For TiCo6Si3Ge3 (P3m1), the biaxial strain in the (0001) plane giving a density of 7.37 g/cm³ within 0.02 g/cm³ is located with PBE calculations in the unnamed plane-wave code. Computations were restricted to -3, -2, -1 and 0 %.

The first run, at 0 %, gives 7.26 g/cm³.

-1 % is chosen next because the value is too low and stretching a crystal usually lowers its density. It gives 7.37 g/cm³.

The result matches the target of 7.37 g/cm³ within tolerance, and no further runs are needed.